# Finding a crystal with a given ionisation energy among films with (10-10) faces

Among 12 films with (10-10) faces, which one has an ionisation energy of 4.9 eV, within 0.1 eV? Calculations with LAK in VASP check one candidate at a time. The structures come from an earlier relaxation with PBEsol.

The band gap of every candidate is known from earlier calculations. Here they are.

| candidate | crystal structure | film | band gap (eV) |
|---|---|---|---|
| GaN(10-10) | wurtzite | 11.0 Å | 2.1 |
| ZnSe(10-10) | wurtzite | 13.8 Å | 2.5 |
| MgO(10-10) | wurtzite | 11.4 Å | 3.4 |
| PbSnS2(10-10) | R-3m | 4.8 Å | 1.1 |
| InAs(10-10) | wurtzite | 14.9 Å | 1.0 |
| Ge(10-10) | P6_3/mmc | 13.8 Å, H-capped | 1.0 |
| Sc2GaN3(10-10) | P-3m1 | 10.8 Å | 1.4 |
| AlP(10-10) | wurtzite | 6.7 Å | 2.4 |
| AlSb(10-10) | wurtzite | 15.0 Å | 1.3 |
| SiO2(10-10) | P3_121 | 10.0 Å | 4.5 |
| Na3Bi(10-10) | P6_3/mmc | 4.7 Å | 0.2 |
| AlN(10-10) | wurtzite | 10.8 Å | 3.1 |

We choose by band gap. For films with (10-10) faces, a larger band gap has mostly gone with a higher ionisation energy. We begin with SiO2(10-10) and get 8.2 eV. That is too high. So a crystal with a smaller band gap is next: AlSb(10-10), with 1.3 eV. It gives 5.0 eV. This crystal matches the target. The search ends.